At which biaxial strain in the (001) plane does the mean nearest-neighbour distance of GeSn (zinc blende) reach 2.6740 Å, within 0.0030 Å? We answer this with PBEsol calculations in GPAW 26.7.0. The choice is restricted to the settings -3, -1.5, 0, +1.5 and +3 %, since runs are possible at these values only.

Our first run is at 0 % and gives 2.6453 Å. It is well established that stretching a crystal usually moves its atoms apart. With the current value too low, the sensible next choice is +1.5 %, and it yields 2.6597 Å. A linear estimate through the two most recent results points to about +3.0 %. At +3 %, the nearest setting available, we get 2.6742 Å. Since this lies within the tolerance, no further runs are needed.